Calculations with PET-MAD-S 1.6 in UPET, done one candidate at a time, were used to find which of 13 crystals of space group R-3m has a density of 5.518 g/cm³, within 0.300 g/cm³. The table lists the candidates and their mean atomic mass, which is known in advance.

```
candidate    mean atomic mass (u)
GeBi2Te2Se2                129.10
Pb6As3P                    149.89
NaClF2                      24.11
K4ZnAs2                     53.09
Ga                          69.72
HgPb3S4                    118.80
Ta4V3C7                     68.62
Sr2SeO                      67.55
BaHgO2                      92.48
Al4C3                       20.57
CuScO2                      35.12
Zr2SeC                      68.36
PtIr                       193.65
```

Previous results for crystals of space group R-3m say that a higher mean atomic mass mostly means a higher density, at least within this group. The search relies on that. Starting with Pb6As3P, the density comes out as 7.487 g/cm³. The result is too high. GeBi2Te2Se2, whose mean atomic mass is 129.10 u and so lower, gives 7.500 g/cm³. Contrary to the rule of thumb, GeBi2Te2Se2 lands further from the target, so more than mean atomic mass matters. Since the value is too high, a lower mean atomic mass is needed. HgPb3S4, with 118.80 u, gives 7.802 g/cm³. HgPb3S4 breaks the expected trend, which shows that mean atomic mass does not account for everything. Since the value is too high, a lower mean atomic mass is needed. Ga, with 69.72 u, gives 5.394 g/cm³. That is close enough to 5.518 g/cm³ to be within the tolerance, so this crystal is the one sought.